We search for the pressure that brings the lattice parameter a of Ti2MoN3 (P-3m1) to 2.9827 Å ± 0.0008 Å, using SevenNet-0 in SevenNet 0.13.0. No settings other than 0, 1.5, 3 and 4.5 GPa can be run.

The search begins at 0 GPa, with a result of 2.9985 Å. The current value is too high. It is known that pressure usually shortens the lattice parameters. Accordingly, 1.5 GPa comes next and yields 2.9929 Å. A straight line through the last two results puts the target near 4.2 GPa. We run the nearest available setting, 4.5 GPa, and get 2.9831 Å. This meets the target within the tolerance, which ends the search.

For reference, the full sequence of runs is tabulated below.

```
pressure (GPa)   a (Å)
0               2.9985
1.5             2.9929
4.5             2.9831
```